Calculations with r2SCAN in the unnamed code are used to determine the biaxial strain in the (001) plane at which the volume per atom of NbAlO4 (Pbcn) equals 9.896 Å³, within a tolerance of 0.030 Å³. The setup permits calculations at -2.4, -1.2, 0, +1.2 and +2.4 %, and no other values can be chosen.

Starting at +1.2 %, the value comes out as 10.171 Å³. It is known that stretching a crystal usually gives it more volume. With the present value too high, the search therefore continues with 0 %, and the result is 10.034 Å³. A straight line through the last two runs reaches the target at about -1.2 %. The nearest available setting is -1.2 %, which gives 9.897 Å³. This result lies within the tolerance of the target, and the search ends here.